Which of 10 crystals of 5 elements has a formation energy of -0.5248 eV/atom, within 0.1000 eV/atom? Candidates are calculated one at a time with PBE using GPAW.

Previously calculated values of the volume per atom are shown below. Each row is one candidate.

```
candidate             volume per atom (Å³)
Ga4Au4TeSe6S (Amm2)                   38.1
SrTiSnPbO6 (F-43m)                    13.1
Zn3HgTeSe2S (Pm)                      25.8
Ba4Nb2AlFeO12 (Amm2)                  13.6
Al3Ga5Te2Se2S4 (P1)                   27.3
AlGaIn2SeS5 (P1)                      21.0
BaSrZrHfO6 (I-4)                      14.6
BaSrHfTiO6 (Cm)                       13.6
TaNbVMoS8 (Pmmm)                      19.4
Mg3WPb3Sb2O14 (P321)                  15.9
```

Candidates are chosen with one trend in mind. In earlier results for crystals of 5 elements, those with a larger volume per atom mostly show a higher formation energy.

The search starts with Mg3WPb3Sb2O14. The result is -1.7657 eV/atom. The last result is too low. A larger volume per atom should help, so Zn3HgTeSe2S (25.8 Å³) is calculated. It gives -0.5002 eV/atom. This crystal is the one that was searched for.